This search looked for the pressure at which SrHfAl2O6 (R32) had a volume per atom of 9.563 Å³, within 0.040 Å³. All runs used SevenNet-l3i5 in SevenNet. The available settings were 0, 4, 8 and 16 GPa, and no runs were made at other values.

A first run was made at 0 GPa. It gave 10.352 Å³.
The result was too high, and it is known that pressure lowers the volume per atom. The search therefore moved to 8 GPa, which gave 9.900 Å³.
The last two runs, joined by a straight line, pointed to about 14.0 GPa. The next run was therefore made at 16 GPa, the nearest available setting, and gave 9.556 Å³.
With this result inside the tolerance, the search was complete after three runs.